## Finding the pressure that gives AlRu (CsCl type) the wanted density

At which pressure does the density of AlRu (CsCl type) come to 7.883 g/cm³, within 0.020 g/cm³? Calculations with PBE in SIESTA answer this. Runs are possible at 0, 3, 6 and 12 GPa and at no other setting.

A first run at 12 GPa gives 8.212 g/cm³. So far the result is too high. It is known that pressure raises the density, and this points to 3 GPa as the next setting. That run gives 7.896 g/cm³. That result is close enough to 7.883 g/cm³, and the search stops.